The aim is to find the biaxial strain in the (0001) plane at which Zn5TeSe2S2 (R3m) has a mean nearest-neighbour distance of 2.391 Å within 0.001 Å, using PBEsol calculations in VASP. Runs are available only at -0.8, 0, +0.8 and +1.6 %.

The search starts at +0.8 %, where the value is 2.400 Å. The result so far is too high. Since stretching a crystal usually moves its atoms apart, the next run uses -0.8 %, which gives 2.389 Å. The target lies between the results at -0.8 % and +0.8 %, so the next run is at 0 %, which gives 2.395 Å. No setting meets the target. The neighbours -0.8 % and 0 % bracket 2.391 Å without either falling within the tolerance. -0.8 % comes closest, at 2.389 Å, and linear interpolation places the target near -0.53 %.